# A screen of crystals that contain magnesium for a chosen formation energy

The target is a formation energy of -1.349 eV/atom, within 0.100 eV/atom, and the candidates are 14 crystals that contain magnesium. Calculations with SevenNet-0 in SevenNet are run for one candidate after another.

Previous calculations have determined the mean nearest-neighbour distance of each candidate. These values are collected in the table below.

| candidate | mean nearest-neighbour distance (Å) |
|---|---|
| Mg2HgSn2S5 (I4/mmm) | 2.624 |
| MgB2 (P6/mmm) | 2.018 |
| Mg3CdS4 (Amm2) | 2.467 |
| MgCu2SiSe2S2 (Fmm2) | 2.281 |
| MgHgO2 (Pmn2_1) | 2.059 |
| MgTiO3 (R32) | 1.990 |
| MgZn3O4 (Pm-3m) | 2.159 |
| K2MgH4 (I4/mmm) | 2.240 |
| MgZrCdGeO6 (R3) | 1.992 |
| MgAl (R-3m) | 3.001 |
| CaMgO2 (R-3m) | 2.251 |
| LiMgBi (half-Heusler) | 2.862 |
| CaMgRh4O8 (F-43m) | 2.088 |
| Li4MgZnSiGeO8 (Pm) | 1.815 |

Earlier results for crystals that contain magnesium show that those with a larger mean nearest-neighbour distance mostly have a higher formation energy. The next candidate is chosen with this in mind. The first crystal to be calculated is MgCu2SiSe2S2, and the result is -0.616 eV/atom. The result is above the target. The search therefore moves to a crystal with a smaller mean nearest-neighbour distance, MgHgO2 (2.059 Å), which gives -1.413 eV/atom. That meets the target of -1.349 eV/atom within the tolerance, and the search stops after two runs.